### Tuning the lattice parameter a of SnSe2 (CdI2 type) by share of Sn replaced by Hf

For SnSe2 (CdI2 type), we want the share of Sn replaced by Hf at which its lattice parameter a equals 3.8262 Å within 0.0005 Å. Runs with PET-MAD-S 1.6+D3(BJ) in UPET settle this. Only the settings 0, 5.56, 11.11 and 16.67 % were available for the calculations.

We start at 0 %, which gives 3.8282 Å.

With the first run at an extreme setting and its value too high, every remaining setting lies on one side of it. Of these, we take 11.11 % next, and it gives 3.8236 Å.

A linear estimate from the last two runs puts the target near 4.8 %, so we run at 5.56 %, the closest setting available, and get 3.8260 Å.

That is close enough to the target of 3.8262 Å, and the search stops after three runs.

Below is the full list of runs from this part of the work, in chronological order.

```
share replaced (%)   a (Å)
0                   3.8282
11.11               3.8236
5.56                3.8260
```